Which of 9 crystals of three elements has a mean nearest-neighbour distance of 2.0046 Å, within 0.0300 Å? The mean nearest-neighbour distance is calculated with HISS+SOC in the unnamed plane-wave code, one candidate at a time. Each candidate is listed with its mean atomic mass, which is known beforehand.

| candidate | mean atomic mass (u) |
|---|---|
| LiNbSe3 (R3c) | 67 |
| GaInTe2 (I4/mcm) | 110 |
| Ga5As4P (Imm2) | 68 |
| TiNiSi2 (Pmn2_1) | 41 |
| In5As4P (Imm2) | 90 |
| CuBSe2 (I-42d) | 58 |
| LiTaSe3 (R3c) | 85 |
| TaWN2 (P3m1) | 98 |
| MgV2O6 (C2/m) | 25 |

Earlier results for crystals of three elements show that a higher mean atomic mass mostly goes with a larger mean nearest-neighbour distance. This is used to guide the choice of candidates. Starting with GaInTe2, the result is 2.8224 Å. The value exceeds the target. Next, TiNiSi2 is chosen for its lower mean atomic mass (41 u), and 2.3772 Å is obtained. Too high a value calls for a lower mean atomic mass, and MgV2O6, with 25 u, is calculated next, yielding 1.7124 Å. On the basis of the results obtained and the rule by which the search was guided, the wanted crystal is expected to have a mean atomic mass between 25 u and 41 u. No untried candidate falls within this range, and the search is therefore closed without a match. The closest result, 1.7124 Å, was obtained for MgV2O6.